## Finding the biaxial strain in the (001) plane that gives Rb2GeS3 (C2/m) the volume per atom we want

The question here is at which biaxial strain in the (001) plane the volume per atom of Rb2GeS3 (C2/m) reaches 32.509 Å³, within 0.100 Å³. We'll answer it with AM05 calculations in SIESTA 5.4.2. We can only run it at 0, +1.5, +3 and +4.5 %, so those are the settings to pick from.

Our first run is at 0 %, and it comes out at 31.777 Å³. So far the result is too low. The physics helps here: stretching a crystal usually gives it more volume. Following that, we pick +3 %, which comes out at 33.119 Å³. The linear estimate from the last two runs puts the target at about +1.6 %. At +1.5 %, the nearest option, we get 32.444 Å³. This is close enough to 32.509 Å³, within the tolerance, so the search is done after three runs.